Searching crystals that contain oxygen for a wanted density

I looked for a crystal among 11 crystals that contain oxygen with a density of 4.11 g/cm³ within 0.10 g/cm³, calculating one candidate at a time with r2SCAN+rVV10 in the unnamed plane-wave code.

Each candidate's mean atomic mass is known beforehand and listed here.

| candidate | structure | mean atomic mass (u) |
|---|---|---|
| MoPbO4 | I4_1/a | 61.2 |
| SnPbO2 | P4mm | 89.5 |
| ZnGeO2 | P4mm | 42.5 |
| Sr4MnCuO6 | C2/m | 47.1 |
| MgO | rock salt | 20.2 |
| WMoO6 | P2_1/m | 47.0 |
| HfNb3O8 | Cmmm | 48.8 |
| Li2MgNb2O7 | I4/mmm | 28.0 |
| Zr2GeSnO8 | I-4 | 41.8 |
| Sc2SiGeO7 | Cm | 27.5 |
| Cd4SiGeSn2O12 | R-3 | 49.0 |

Among crystals that contain oxygen, a higher mean atomic mass has mostly gone with a higher density in earlier results. That guided the choice here.

For MoPbO4, the first candidate, the result is 6.92 g/cm³. Too high. I moved to a lower mean atomic mass with Sc2SiGeO7 (27.5 u), which gives 3.85 g/cm³. The linear estimate from the last two results is a mean atomic mass of about 30.4 u. The closest remaining candidate is Li2MgNb2O7, at 28.0 u, giving 4.09 g/cm³. This crystal is the one being sought, so the search ends after three runs.